### Screening crystals with the zinc-blende structure by maximum zone-centre phonon frequency without LO shift

The question is which of 14 crystals with the zinc-blende structure has a maximum zone-centre phonon frequency without LO shift of 122 cm⁻¹, to within 10 cm⁻¹. The maximum zone-centre phonon frequency without LO shift is calculated for one candidate at a time with SevenNet 0.13.0 at the SevenNet-0 level.

From earlier work, the bulk modulus is available for each of the candidates, and is collected in the following table.

```
candidate  bulk modulus (GPa)
GaSb                    41.23
InSb                    37.79
AlAs                    68.98
GaN                    183.44
GaP                     71.13
AlP                     86.05
ZnS                     71.47
GeSn                    41.19
GaAs                    58.39
HfN                    183.20
InBi                    32.84
InP                     58.41
InN                    115.74
SiGe                    76.95
```

Among crystals with the zinc-blende structure, a higher bulk modulus has generally gone together with a higher maximum zone-centre phonon frequency without LO shift in earlier results. The search makes use of this.

The first candidate is GaSb, whose maximum zone-centre phonon frequency without LO shift comes out at 182 cm⁻¹.

To lower the result, a candidate with a lower bulk modulus is needed, and InBi (32.84 GPa) is calculated next, giving 116 cm⁻¹.

This is the crystal that was sought, and the search ends after two runs.